Which of 13 crystals that contain beryllium has a formation energy of -0.620 eV/atom, within 0.100 eV/atom? The formation energy is calculated with SevenNet-l3i5+D3(BJ) in SevenNet, one candidate at a time.

Listed below: the known mean atomic mass of all candidates.

| candidate | structure | mean atomic mass (u) |
|---|---|---|
| BeF2 | P3_121 | 16 |
| BeF2 | P6_222 | 16 |
| ZnBe2F6 | C222 | 22 |
| KBe2BO3F2 | R32 | 17 |
| Be3Cd3Se5S | P3m1 | 66 |
| LiBeN | P2_1/c | 10 |
| YBe2N2Cl | P-6m2 | 28 |
| BeCd3Te2Se2 | P3m1 | 95 |
| Zn2BeF6 | C222 | 28 |
| LiBeP | P4/nmm | 16 |
| Be2InN2Cl | P-6m2 | 33 |
| KBe2BO3F2 | R-3c | 17 |
| ScBe2N2Cl | P-6m2 | 21 |

For crystals that contain beryllium, a higher mean atomic mass has mostly gone with a higher formation energy in earlier results. The choice is guided by that.

For YBe2N2Cl, the first candidate, the formation energy is -1.092 eV/atom.

Too low. Turning to a higher mean atomic mass, the next candidate is Be3Cd3Se5S (66 u), which gives -0.594 eV/atom.

This crystal is the one sought, matching -0.620 eV/atom. The search ends after two runs.